Target shear modulus in crystals that contain phosphorus: candidate search

10 crystals that contain phosphorus are candidates. Goal: shear modulus 39 GPa within 2 GPa. The shear modulus of each is computed in turn with PET-MAD-S 1.6 in UPET.

Earlier calculations give the following values of volume per atom for the candidates.

| candidate | structure | volume per atom (Å³) |
|---|---|---|
| Ga6Sb4AsP | Cm | 26.217 |
| In4Sb2AsP | P3m1 | 30.861 |
| Al3P2N | P3m1 | 16.887 |
| Cd2Sn2AsP3 | C2 | 26.187 |
| Ga3SbAsP | P3m1 | 23.880 |
| GaBAsP | P3m1 | 16.791 |
| Cu3AsP | Cmme | 16.195 |
| W3P2N | R32 | 13.026 |
| GaIn6As5P2 | R3m | 26.852 |
| GaInP2 | Cm | 22.826 |

Earlier results for crystals that contain phosphorus show that those with a larger volume per atom mostly have a lower shear modulus. This guides the choice of candidates.

First candidate: W3P2N. Its shear modulus is 126 GPa.

A candidate with a larger volume per atom should bring the value down. The next one is In4Sb2AsP, whose volume per atom is 30.861 Å³, and it gives 24 GPa.

Linear estimate: target at volume per atom ≈ 28.238 Å³. The closest remaining candidate, GaIn6As5P2 at 26.852 Å³, gives 27 GPa.

That is too low. Next comes a crystal with a smaller volume per atom: Ga3SbAsP, at 23.880 Å³. It gives 38 GPa.

This crystal matches the target of 39 GPa. The search ends after four runs.